# SiGe2Sn (Cm): mean nearest-neighbour distance against strain along [100] under uniaxial stress

At which strain along [100] under uniaxial stress does the mean nearest-neighbour distance of SiGe2Sn (Cm) reach 2.4666 Å, within 0.0010 Å? Calculations with PET-OMat-S+D3(BJ) in UPET answer this. The available settings are -1, 0, +1 and +2 %, and no others.

The first run is at -1 %. It gives 2.4587 Å. The result is too low. Recall that stretching a crystal usually moves its atoms apart. We therefore try +1 % and get 2.4702 Å. The last two runs give a straight line. It reaches the target at about +0.4 %. We run at 0 %, the nearest setting, and get 2.4644 Å. No setting meets the target. The settings 0 % and +1 % are neighbours, and 2.4666 Å lies between their results. Neither is close enough. The nearest is 0 %, which gives 2.4644 Å. Linear interpolation puts the target at about +0.4 %.